# Density of NaNbO3 (R3c) against biaxial strain in the (0001) plane, aiming for a target value

Runs with PBEsol in Quantum ESPRESSO are used to pin down the biaxial strain in the (0001) plane at which the density of NaNbO3 (R3c) equals 4.43 g/cm³, to within 0.01 g/cm³. We can run at 0, +0.8, +1.6 and +2.4 % and at no other settings.

A first calculation at 0 % comes out at 4.58 g/cm³. +1.6 % was chosen next because stretching a crystal usually lowers its density and the last value was too high. It comes out at 4.48 g/cm³. The last two runs, joined by a straight line, point to roughly +2.40 %. Running at +2.4 %, the nearest available, gives 4.43 g/cm³. +2.4 % gives 4.43 g/cm³, close enough to 4.43 g/cm³. Search closed after three runs.